I am searching 8 crystals that contain sodium for a maximum zone-centre phonon frequency without LO shift of 212.43 cm⁻¹, within 7.00 cm⁻¹, calculating one candidate at a time with r2SCAN in GPAW.

The mean nearest-neighbour distance for every candidate is known from previous runs. Here they are:

| candidate | mean nearest-neighbour distance (Å) |
|---|---|
| NaAg2 (cubic Laves) | 2.96 |
| Na2CdSnSe3S (Cm) | 2.56 |
| NaAlCd2Te4 (I-42m) | 2.73 |
| CsNa2P (Heusler) | 3.28 |
| Na2AgI3 (P-3m1) | 3.16 |
| NaAlTe2 (I-42d) | 2.75 |
| NaCdSb (Pnma) | 2.99 |
| NaZn2 (P6/mmm) | 2.78 |

For crystals that contain sodium, earlier results suggest that when the mean nearest-neighbour distance is larger, the maximum zone-centre phonon frequency without LO shift is mostly lower. That guides my next pick.

I started with NaAlCd2Te4 and got 307.92 cm⁻¹.

Above target. Next candidate: NaCdSb, mean nearest-neighbour distance 2.99 Å, which is larger. It gives 159.47 cm⁻¹.

The last two results point, along a straight line, to a mean nearest-neighbour distance near 2.90 Å. I ran NaAg2, whose mean nearest-neighbour distance is 2.96 Å, and got 213.88 cm⁻¹.

That matches 212.43 cm⁻¹ within tolerance, so I have my crystal.